Tuning the density of AlNi (R-3m) by biaxial strain in the (0001) plane

The question was at which biaxial strain in the (0001) plane the density of AlNi (R-3m) reaches 5.46 g/cm³, within 0.02 g/cm³. We answered it with PBEsol calculations in VASP 6.6.1. Runs were only possible at 0, +1.5, +3 and +4.5 %.

We started at 0 %, which gave 5.83 g/cm³. Because stretching a crystal usually lowers its density and the last result was too high, the next setting followed directly: +3 %. Its run gave 5.59 g/cm³.

Following a straight line through the last two points, the target should be reached near +4.6 %. We used +4.5 %, the nearest available setting, and obtained 5.47 g/cm³. That result met the target of 5.46 g/cm³, and no further runs were made.